Setting the volume per atom of ZrIN (R-3m) by adjusting the biaxial strain in the (0001) plane

To find the biaxial strain in the (0001) plane at which the volume per atom of ZrIN (R-3m) comes to 20.809 Å³ (within 0.020 Å³), I ran r2SCAN+rVV10 calculations in VASP. The available runs are at -1.5, -1, -0.5 and 0 %, and computing at any other setting was not possible.

A first run at 0 % yields 21.111 Å³.

Here the physics helps: stretching a crystal usually gives it more volume. With the current value too high, the search moves to -1 %, giving 20.801 Å³. That is within tolerance of the target, so the search stops here.